## Matching a target Young's modulus within crystals of space group P-6m2

This brief looks among 11 crystals of space group P-6m2 for one with a Young's modulus of 275.4 GPa, with a tolerance of 10.0 GPa. Runs use PET-OMAD-S in UPET 0.3.1, one candidate at a time.

Known mean nearest-neighbour distances from earlier calculations, one per candidate:

\begin{tabular}{lr}
\hline
candidate & mean nearest-neighbour distance (Å) \\
\hline
CaLiY6 & 3.4845 \\
Hf3MoN4 & 2.2006 \\
WMo2C3 & 2.1834 \\
Ti2NCl & 2.2346 \\
Ta2NbP3 & 2.5192 \\
Au2SnBi & 2.8252 \\
TaNb5As6 & 2.6101 \\
VMo3N4 & 2.1249 \\
W2SiC & 2.2858 \\
Al3Ni & 2.5417 \\
BaAlSi & 2.8328 \\
\hline
\end{tabular}

For crystals of space group P-6m2, earlier results show mean nearest-neighbour distance and Young's modulus mostly moving in opposite directions: a larger mean nearest-neighbour distance usually means a lower Young's modulus. I pick candidates accordingly.

1. I start with TaNb5As6, which gives 223.0 GPa.
2. Too low. I pick Ta2NbP3, with a smaller mean nearest-neighbour distance of 2.5192 Å, and get 273.3 GPa.

This crystal meets the target, which ends the search after two runs.